The aim is to find, among 8 crystals that contain nickel, one with a density of 9.7 g/cm³ ± 0.2 g/cm³. Candidates are calculated one by one with PBEsol in the unnamed plane-wave code. For each candidate, the mean atomic mass is known in advance. The values are:

\begin{tabular}{lrr}
\hline
candidate & structure & mean atomic mass (u) \\
\hline
Fe3Ni4Pd3Pt2 & P2/m & 92.6 \\
In3CoNi2 & Cmmm & 86.8 \\
FeNi6Pt & Pmm2 & 75.4 \\
Ti2CoNi2Si4 & P3m1 & 42.7 \\
MnGaNi & P6\_3/mmc & 61.1 \\
NiCu2Ag & P4mm & 73.4 \\
Fe3NiSi2 & Amm2 & 47.1 \\
HfNiSi2 & Pmn2\_1 & 73.3 \\
\hline
\end{tabular}

For crystals that contain nickel, a higher mean atomic mass mostly goes with a higher density. The choice of candidate follows this. Fe3Ni4Pd3Pt2 is calculated first. The density is 12.1 g/cm³. Too high. Next is HfNiSi2, whose mean atomic mass is lower at 73.3 u. The result is 8.8 g/cm³. Drawing a straight line through the last two results gives a mean atomic mass near 78.6 u. Next is FeNi6Pt, with 75.4 u. It gives 11.2 g/cm³. This is too high. A crystal with a lower mean atomic mass is next: NiCu2Ag, with 73.4 u. It gives 9.8 g/cm³. This is the crystal sought. The search ends after four runs.